### Which of the crystals that contain oxygen has the wanted longitudinal speed of sound

PET-OMAD-S calculations in UPET 0.3.1 are run one candidate at a time to find which of 11 crystals that contain oxygen has a longitudinal speed of sound of 4.7 km/s, within 0.2 km/s.

Each candidate's volume per atom, known from earlier calculations, is given in the following table.

```json
[
  {"candidate": "YOF", "structure": "R-3m", "volume per atom (Å³)": 12.89},
  {"candidate": "LuBi2IO4", "structure": "P4/mmm", "volume per atom (Å³)": 17.84},
  {"candidate": "MgWH2O5", "structure": "P-1", "volume per atom (Å³)": 11.87},
  {"candidate": "Y2Si2O7", "structure": "C2/m", "volume per atom (Å³)": 12.96},
  {"candidate": "Sr3VPO8", "structure": "R3m", "volume per atom (Å³)": 13.24},
  {"candidate": "Mg2Pt3O8", "structure": "P6_3mc", "volume per atom (Å³)": 11.33},
  {"candidate": "MgGeO2", "structure": "R-3m", "volume per atom (Å³)": 11.22},
  {"candidate": "YScP2O8", "structure": "I-4m2", "volume per atom (Å³)": 11.21},
  {"candidate": "ScBO3", "structure": "R-3c", "volume per atom (Å³)": 9.94},
  {"candidate": "CdSO4", "structure": "Cmcm", "volume per atom (Å³)": 13.24},
  {"candidate": "WSi3O8", "structure": "Immm", "volume per atom (Å³)": 8.78}
]
```

For crystals that contain oxygen, earlier results indicate that the longitudinal speed of sound is mostly lower where the volume per atom is larger, which informs the choice of candidate. First, YScP2O8 is calculated, giving 7.8 km/s. CdSO4 follows, as its volume per atom of 13.24 Å³ is larger and the last result was too high. The result is 4.7 km/s. With the target of 4.7 km/s met within the tolerance, this crystal is the one that was looked for.